Among 13 crystals that contain indium, the search looks for a minimum direct gap of 0.903 eV, allowing 0.080 eV. Each candidate is calculated separately with PW91 in VASP. Earlier calculations give the volume per atom of each candidate:

\begin{tabular}{lrr}
\hline
candidate & structure & volume per atom (Å³) \\
\hline
AlInAsP & Pmm2 & 24.82 \\
ScInN2 & P4/mmm & 12.33 \\
Al2GaInN4 & P-42m & 12.13 \\
InAlN2 & R-3m & 10.71 \\
Ga2InAsP2 & P3m1 & 23.65 \\
AlGa2InAs4 & P-4m2 & 25.04 \\
MgIn2O4 & spinel & 13.22 \\
InP & wurtzite & 26.42 \\
YAl2InN4 & P-42m & 13.62 \\
ScInO3 & P6\_3/mmc & 13.20 \\
InCuO2 & R-3m & 14.24 \\
AlIn2N3 & Cmc2\_1 & 13.96 \\
GaInN2 & P-4m2 & 13.80 \\
\hline
\end{tabular}

Earlier results for crystals that contain indium show that those with a larger volume per atom mostly have a smaller minimum direct gap. This guides the choice of candidates. The first candidate is MgIn2O4. Its minimum direct gap comes out as 1.856 eV. Above target, so the next candidate is Ga2InAsP2, with a larger volume per atom of 23.65 Å³. It gives 0.370 eV. The result falls short of the target. Next comes InCuO2, whose volume per atom is smaller at 14.24 Å³. Result: 0.620 eV. Too low. A crystal with a smaller volume per atom is chosen, YAl2InN4 (13.62 Å³), and gives 1.777 eV. Since the value is above the target, the search moves to a larger volume per atom. AlIn2N3, at 13.96 Å³, yields 0.892 eV. With this result inside the tolerance, the crystal is identified and the search is complete after five runs.